SCAN calculations in VASP are run one candidate at a time to find which of 8 crystals of space group P3m1 has a net spin moment per atom of 0.62 μB, within 0.05 μB. PBEsol was used beforehand to relax the crystal structures.

Each candidate's density of states near the Fermi level, known from earlier calculations, is given in the following table.

```
candidate  DOS within 0.2 eV of the Fermi level (states/eV per atom)
Fe3CoAu2                                                         0.9
MnSnPN                                                           0.3
MgCoAsCl                                                         0.3
ZrHfCrN3                                                         0.3
CoNiCu                                                           0.8
FeCoNi                                                           1.0
CrWN2                                                            0.3
ZnCoTeO                                                          0.4
```

In earlier results for crystals of space group P3m1, crystals with a higher density of states near the Fermi level mostly show a larger net spin moment per atom, and the candidates are chosen accordingly.

Starting with Fe3CoAu2, the net spin moment per atom comes out as 1.78 μB. MgCoAsCl follows, as its density of states near the Fermi level of 0.3 states/eV per atom is lower and the last result was too high. The result is 0.43 μB. A straight line through the last two results puts the target at a density of states near the Fermi level of about 0.4 states/eV per atom. Of those left, ZnCoTeO comes nearest (0.4 states/eV per atom), and it gives 0.64 μB. The search is complete, since this crystal's result is within the tolerance.